This experiment searches 10 crystals that contain lead for a mean nearest-neighbour distance of 3.478 Å, allowing 0.040 Å either way. Each candidate is calculated separately with LAK, using VASP.

For every candidate, the mean atomic mass is known in advance:

```
candidate,structure,mean atomic mass (u)
ZrSn2Pb3O9,Pmm2,72.9
Si3Ge5Pb2,Imm2,86.2
SnPb4Se5,I4/mmm,134.2
BaPbPBr,Pmm2,113.9
HfTiPb2O6,P4mm,73.7
CsPbI3,cubic perovskite,144.2
CaTi2PbO6,P4/mmm,43.9
Sc2SnPbO6,Pmm2,51.2
Al2Pb,CdI2 type,87.1
ZnPb3Se2S2,P3m1,113.6
```

Among crystals that contain lead, a higher mean atomic mass has mostly gone together with a larger mean nearest-neighbour distance in earlier results. The search uses this as a guide.

Starting with BaPbPBr, the calculated mean nearest-neighbour distance is 2.949 Å.

The result lies below the target, which points to a higher mean atomic mass. The next candidate is CsPbI3, with 144.2 u, and it gives 3.472 Å.

That is within the tolerance, so this is the crystal the search was meant to find.